Screening crystals that contain ruthenium by maximum atomic spin moment

Problem: which of 8 crystals that contain ruthenium has a maximum atomic spin moment of 1.1 μB, within 0.1 μB? The maximum atomic spin moment is calculated with optB88-vdW in VASP, one candidate at a time. All structures come from an earlier relaxation with PBEsol, a different method.

From earlier calculations, the candidates have the densities of states near the Fermi level shown in the table.

| candidate | structure | DOS within 0.2 eV of the Fermi level (states/eV per atom) |
|---|---|---|
| AlRuN2 | P-4m2 | 0.69 |
| Co3RuSi4 | R3 | 0.60 |
| Sr2RuSnO6 | I4/m | 0.50 |
| Sr2HfRuO6 | I4/m | 0.28 |
| SrRuO3 | cubic perovskite | 0.55 |
| Sr2ZrRuO6 | I4/m | 0.27 |
| BaRuO3 | cubic perovskite | 0.66 |
| CaRuO3 | cubic perovskite | 0.50 |

Since earlier results for crystals that contain ruthenium mostly pair a higher density of states near the Fermi level with a smaller maximum atomic spin moment, this trend directs the search.

First comes Sr2HfRuO6. Its maximum atomic spin moment is 1.4 μB. The result lies above the target, so Sr2RuSnO6, whose density of states near the Fermi level is higher at 0.50 states/eV per atom, is tried. It gives 1.4 μB. That is too high, so a crystal with a higher density of states near the Fermi level comes next: Co3RuSi4, with a density of states near the Fermi level of 0.60 states/eV per atom. It gives 0.2 μB. By a linear estimate from the last two results, the target lies at a density of states near the Fermi level near 0.53 states/eV per atom. Closest among the rest is SrRuO3, at 0.55 states/eV per atom, which gives 1.1 μB. Here the crystal meets the target of 1.1 μB, and no further candidates need checking.